# Which of the crystals that contain cadmium has the wanted elastic constant C13

This search goes through 13 crystals that contain cadmium to find one with an elastic constant C13 of 34 GPa within 4 GPa. Candidates are calculated one by one using LDA in VASP 6.6.1.

The table below lists the formation energy of each candidate, taken from earlier calculations.

```
candidate  structure  formation energy (eV/atom)
Cd2TeSe         P3m1                       -0.43
MgCdPI          P3m1                       -0.52
CdHgTeSe        P3m1                       -0.27
CdHgSeS          R3m                       -0.39
MgZn2CdO4      P-4m2                       -1.89
SrCdO2          R-3m                       -2.21
HgCdSe2        P-4m2                       -0.36
Cd2SeS        P4/mmm                       -0.51
ZnCdO2          P3m1                       -1.41
NaCdP         P6_3mc                       -0.25
MgCdSe2         P3m1                       -0.89
Al2Cd      CdI2 type                        0.07
BeCdSeS         P3m1                       -0.71
```

We can use a trend from earlier results here. For crystals that contain cadmium, those with a higher formation energy mostly have a lower elastic constant C13.

We start with BeCdSeS, which gives 47 GPa. That is too high, so we move to a crystal with a higher formation energy: Cd2TeSe, at -0.43 eV/atom. It gives 36 GPa. With this result, the crystal we were after has been found.